**Screening of crystals of three elements for a target minimum direct gap**

The task is to identify which of 9 crystals of three elements has a minimum direct gap of 0.6 eV within 0.1 eV. Candidates are calculated one after another with PBE, using CP2K 2026.2. Earlier calculations provide the mean nearest-neighbour distance of every candidate, as summarised in the table below.

| candidate | mean nearest-neighbour distance (Å) |
|---|---|
| K2PtI6 (Fm-3m) | 3.018 |
| Al2InN3 (I-4m2) | 1.962 |
| Tl3AsS3 (R3m) | 2.627 |
| ZrSi3O8 (C222) | 1.823 |
| LaTaO4 (Cmc2_1) | 2.026 |
| Y2AlN3 (P-3m1) | 2.308 |
| Zr3Hf2O10 (R-3m) | 2.192 |
| Al4GaSb5 (R3m) | 2.702 |
| CsPbCl3 (cubic perovskite) | 3.119 |

Earlier results for crystals of three elements show that those with a larger mean nearest-neighbour distance mostly have a smaller minimum direct gap. This was used to guide the choice of candidates. A first calculation is performed for Al2InN3 and yields a minimum direct gap of 1.7 eV. As the value exceeds the target, a candidate with a larger mean nearest-neighbour distance is chosen, namely Y2AlN3 (2.308 Å), which yields 1.5 eV. This result is too high, so a crystal with a larger mean nearest-neighbour distance is taken next: Tl3AsS3, with a mean nearest-neighbour distance of 2.627 Å. It gives 1.3 eV. A crystal with a larger mean nearest-neighbour distance is required because the result lies above the target. Al4GaSb5, with a mean nearest-neighbour distance of 2.702 Å, is calculated next and gives 0.6 eV. This crystal is thus the one sought, and no further candidates were calculated. In total, four runs were made.